Target: a band gap of 2.443 eV, within 0.100 eV, among 13 crystals that contain zinc. Candidates are calculated sequentially with HSE06 in the unnamed code. Structural relaxation was carried out separately, using PBE, before the properties were calculated. The table below gives the known mean atomic mass of every candidate.

| candidate | structure | mean atomic mass (u) |
|---|---|---|
| Zn6GeO7 | C2/m | 41.21 |
| HgZnTe2 | R3m | 130.29 |
| ZnCd3Hg2Te6 | P3m1 | 130.78 |
| ZnCuF4 | I4/mcm | 34.15 |
| MgZnSi2P4 | P2_1 | 33.72 |
| ZnCuSn2O6 | R3 | 46.23 |
| Zn4GaInO7 | P6_3/mmc | 42.93 |
| ScZn4InO7 | P6_3/mmc | 41.02 |
| Mn6Zn2BN | P4/mmm | 48.52 |
| ZnCdGeO4 | Pmma | 44.92 |
| ZnO | rock salt | 40.69 |
| ZnCdAs4 | F222 | 79.58 |
| ZnCr2S4 | spinel | 42.52 |

Earlier results for crystals that contain zinc show that those with a higher mean atomic mass mostly have a smaller band gap, and this guides the choice of the next candidate.

The first candidate is ZnCr2S4, with a calculated band gap of 1.693 eV. Too low. The next choice is ZnCuF4, whose mean atomic mass of 34.15 u is lower, and it yields 5.021 eV. Linear estimate for the mean atomic mass at the target: about 40.63 u. Nearest remaining candidate: ZnO, at 40.69 u, giving 2.452 eV. This is the crystal the search was looking for, so it ends here.